For YBiTeO2 (I4mm), the strain along [100] under uniaxial stress giving a band gap of 1.303 eV within 0.010 eV is located with HSE06@PBE calculations in GPAW 26.7.0. Structural relaxation was carried out beforehand with PBE+D3(BJ). Computations were restricted to 0, +0.8, +1.6 and +2.4 %.

A first run at 0 % gives 1.573 eV. The first run used an extreme setting and gave a value above the target, so only settings on one side remain. The next is +1.6 %, which gives 1.398 eV. A straight line through the last two runs reaches the target at about +2.47 %. The nearest available setting, +2.4 %, gives 1.309 eV. With 1.309 eV at +2.4 %, the target of 1.303 eV is reached after three runs.